The aim is to find the biaxial strain in the (0001) plane at which the volume per atom of Ge (P6_3/mmc) reaches 24.795 Å³, within 0.060 Å³. This is determined with GFN1-xTB calculations in tblite 0.8.0. Runs are available at 0, +1.2, +2.4 and +3.6 % and at no intermediate or further settings.

A first run at +2.4 % results in 25.163 Å³.

It is known that stretching a crystal usually gives it more volume. With the current value too high, this points to +1.2 % as the next setting. The run gave 24.755 Å³.

The result is within the tolerance, which ends the search. In total, two runs were needed.

By interpolation between the runs, the value 24.795 Å³ corresponds to about +1.32 %.